## Which of the copper vacancies in crystals that contain oxygen reaches the wanted defect formation energy

Target: a defect formation energy of 1.398 eV ± 0.100 eV, among 12 copper vacancies in crystals that contain oxygen. Each defect formation energy is calculated individually with PET-OMat-S in UPET.

For each candidate, the outward shift of the neighbours is already known from previous calculations:

```
candidate  crystal structure                                                                 defect  mean outward shift of neighbours (Å)
GaInCu2O4              P-3m1                                           Cu vacancy, cell of 31 atoms                                 0.072
AlInCu2O4              P-3m1                                           Cu vacancy, cell of 31 atoms                                 0.066
InCu7O4                 P2/m                             Cu vacancy (site 4 of 4), cell of 23 atoms                                 0.059
CuAgPO4               P2_1/c                                           Cu vacancy, cell of 27 atoms                                 0.250
Cu5Ag3O4                P2/m                             Cu vacancy (8-fold site), cell of 23 atoms                                -0.022
Na3CuO2                 Ibam                                           Cu vacancy, cell of 23 atoms                                 0.428
GaCuO2              P6_3/mmc                                           Cu vacancy, cell of 31 atoms                                 0.050
CuO                 P4_2/mmc  Cu vacancy, +1.5% biaxial strain in the (001) plane, cell of 31 atoms                                 0.173
LaCu7O12                Im-3                             Cu vacancy (6-fold site), cell of 39 atoms                                 0.124
Cu2O                P4_2/nnm  Cu vacancy, +0.8% biaxial strain in the (001) plane, cell of 23 atoms                                -0.158
In2CuO4               spinel                                           Cu vacancy, cell of 27 atoms                                 0.172
Ba2CuSeO2             P4/mmm                                           Cu vacancy, cell of 23 atoms                                 0.193
```

The choice of candidate follows a trend seen in earlier results for copper vacancies in crystals that contain oxygen: a larger outward shift of the neighbours mostly comes with a higher defect formation energy.

For the Cu vacancy in Cu5Ag3O4, the first candidate, the calculated defect formation energy is 0.639 eV. Below the target, so the search turns to a larger outward shift of the neighbours. The Cu vacancy in GaInCu2O4, at 0.072 Å, yields 0.872 eV. A straight line through the last two results puts the target at an outward shift of the neighbours of about 0.284 Å. Of the remaining candidates, the Cu vacancy in CuAgPO4 comes nearest (0.250 Å) and gives 1.725 eV. From a linear estimate, the target lies at an outward shift of the neighbours of about 0.182 Å. Among the candidates left, the Cu vacancy in CuO is closest with 0.173 Å, giving 1.340 eV. This crystal matches the target of 1.398 eV, and the search ends after four runs.